## Films that contain nickel with a given density of states near the Fermi level

Target: a density of states near the Fermi level of 0.476 states/eV per atom (within 0.030 states/eV per atom) among 10 films that contain nickel. Candidates are calculated one at a time with r2SCAN using the unnamed plane-wave code. The following values of mean nearest-neighbour distance come from earlier calculations on the candidates.

| candidate | crystal structure | film | mean nearest-neighbour distance (Å) |
|---|---|---|---|
| Th3LaNi4(100) | – | 14 Å, La at the surface | 2.740 |
| Ni2SiGe(100) | P2_1 | 4.6 Å | 2.329 |
| NiPtSi2(010) | Pmc2_1 | 17.6 Å | 2.315 |
| AlNi3Ge2(100) | – | 8 Å, Al at the surface | 2.332 |
| Ni3Ge(311) | Cu3Au type | 5.3 Å | 2.374 |
| NiGe(100) | Pnma | 10.8 Å | 2.340 |
| NiPt3Si4(010) | P2_1/m | 8.8 Å | 2.328 |
| NiSi(001) | P2_13 | 4.5 Å | 2.271 |
| Ni4SiGe3(001) | – | 12 Å, Si at the surface | 2.304 |
| Ba3Ni3Cl4F14(11-20) | – | 11 Å, Cl at the surface | 2.021 |

The candidates are films that contain nickel. Earlier results for films that contain nickel indicate that a larger mean nearest-neighbour distance mostly comes with a higher density of states near the Fermi level, and this guides which candidate is tried.

A first calculation for NiPt3Si4(010) yields 0.337 states/eV per atom.

This is too low, so a crystal with a larger mean nearest-neighbour distance is next: Ni3Ge(311), with 2.374 Å. It gives 0.976 states/eV per atom.

A straight line through the last two results puts the target at a mean nearest-neighbour distance of about 2.338 Å. NiGe(100) comes nearest among those left (2.340 Å) and gives 0.416 states/eV per atom.

Search ended without a match. The results so far and the search rule place the wanted crystal at a mean nearest-neighbour distance between 2.340 Å and 2.374 Å, but none of the untried candidates falls in that range. The closest result was that of NiGe(100), at 0.416 states/eV per atom.